This memo reports a search among 15 crystals of space group I-4 for one with a maximum zone-centre phonon frequency without LO shift of 459 cm⁻¹, to within 20 cm⁻¹. Candidates are calculated one after another with MACE-MPA-0 using MACE 0.3.16.

Listed below is the mean atomic mass of each candidate, known in advance.

<table>
<tr><th>candidate</th><th>mean atomic mass (u)</th></tr>
<tr><td>SrCaHfIrO6</td><td>59.4</td></tr>
<tr><td>Be2GeSnBi4</td><td>130.7</td></tr>
<tr><td>ZnAlGaSe4</td><td>68.3</td></tr>
<tr><td>CdAu2SiSe4</td><td>106.3</td></tr>
<tr><td>Cr2InAgO8</td><td>37.9</td></tr>
<tr><td>Be2GeSnSb4</td><td>87.1</td></tr>
<tr><td>CaCu2PbSe4</td><td>86.3</td></tr>
<tr><td>Zn4BeSe5</td><td>66.5</td></tr>
<tr><td>K2GaInS4</td><td>48.9</td></tr>
<tr><td>Al4Sb2AsP</td><td>57.2</td></tr>
<tr><td>BPS4</td><td>28.3</td></tr>
<tr><td>HfSi5N8</td><td>30.8</td></tr>
<tr><td>AgSnBO4</td><td>43.1</td></tr>
<tr><td>LaScNb2O8</td><td>41.5</td></tr>
<tr><td>AlGa4N5</td><td>37.6</td></tr>
</table>

For crystals of space group I-4, earlier results link a higher mean atomic mass to a lower maximum zone-centre phonon frequency without LO shift in most cases. The choice of candidates follows that trend. A first calculation for Be2GeSnBi4 returns 416 cm⁻¹. With the result too low, the search moves to CdAu2SiSe4, whose mean atomic mass is 106.3 u, a lower value. It yields 330 cm⁻¹. CdAu2SiSe4 goes against the rule of thumb, showing that mean atomic mass does not fully determine the result. Further candidates follow. Since the result falls short, Be2GeSnSb4 is chosen for its lower mean atomic mass of 87.1 u. Result: 466 cm⁻¹. This is the crystal the search was looking for, so it ends here.